The task was to find the pressure at which the mean nearest-neighbour distance of SiGe5 (P3m1) reached 2.4570 Å, within 0.0010 Å. This was answered with calculations using PBE in CP2K 2026.2. Runs were limited to 0, 0.5, 1 and 1.5 GPa, and the answer was sought among these settings only.

A first run was made at 0 GPa. It gave 2.4640 Å. The result was too high, and it is known that pressure usually brings the atoms closer together. The search therefore moved to 0.5 GPa, which gave 2.4569 Å. The value fell within the tolerance around the target of 2.4570 Å, which ended the search. An interpolation between the runs gave about 0.493 GPa as the setting for exactly 2.4570 Å.